Which biaxial strain in the (0001) plane brings the density of Mg2SiGeO6 (R3) to 4.217 g/cm³, within 0.006 g/cm³? MACE-MPA-0 calculations in MACE are made at several settings to find out. The available settings are limited to -0.5, 0, +0.5 and +1 %.

A first calculation at 0 % yields 4.265 g/cm³. So far the value was too high. The next setting, +1 %, lies on the side indicated by the fact that stretching a crystal usually lowers its density. Its result was 4.200 g/cm³. The results at 0 % and +1 % bracket the target. At +0.5 %, between them, the value is 4.232 g/cm³. Settings +0.5 % and +1 % are neighbours, and the target of 4.217 g/cm³ lies between their results. Neither result falls within the tolerance. The closest is +0.5 %, with 4.232 g/cm³. A linear interpolation between the two reaches the target at about +0.73 %.

Below, each run appears in the order in which it was made.

| strain (%) | density (g/cm³) |
|---|---|
| 0 | 4.265 |
| 1 | 4.200 |
| 0.5 | 4.232 |